### Target ionisation energy of ZnSnBr6 (single layer): scan over biaxial strain in its plane

The task was to find the biaxial strain in its plane at which the ionisation energy of ZnSnBr6 (single layer) reached 7.23 eV, within 0.01 eV. This was answered with calculations using PBEsol in VASP. Runs were limited to 0, +1, +2 and +4 %, and the answer was sought among these settings only.

The first run, at 0 %, gave 7.07 eV. The opening run sat at one end of the range of settings, and its result was too low. That left settings on one side only, and the run at +2 % that followed gave 7.16 eV. The last two runs, joined by a straight line, pointed to about +3.6 %. The next run was therefore made at +4 %, the nearest available setting, and gave 7.23 eV. That result was close enough to 7.23 eV, so the search stopped after three runs.